# A search among crystals with the half-Heusler structure that contain antimony for a chosen formation energy

The task is to identify, from 8 crystals with the half-Heusler structure that contain antimony, a crystal whose formation energy equals −0.34 eV/atom within 0.02 eV/atom. I proceed candidate by candidate, calculating the formation energy with SevenNet-l3i5 in SevenNet 0.13.0. The table below gives the volume per atom for each candidate, as obtained in earlier calculations.

| candidate | volume per atom (Å³) |
|---|---|
| NbFeSb | 17.723 |
| VNiSb | 17.134 |
| MgPtSb | 21.417 |
| VFeSb | 16.154 |
| CuPtSb | 19.037 |
| TaFeSb | 17.612 |
| YPtSb | 24.227 |
| HfCoSb | 20.607 |

Among crystals with the half-Heusler structure that contain antimony, a larger volume per atom has mostly gone together with a lower formation energy in earlier results, and I let this guide my choice.

1. The first candidate is TaFeSb, with a formation energy of −0.28 eV/atom.
2. The result is above the target. Moving to a larger volume per atom, I took NbFeSb, at 17.723 Å³, which gives −0.34 eV/atom.

This crystal is the one sought, and two runs were enough to find it.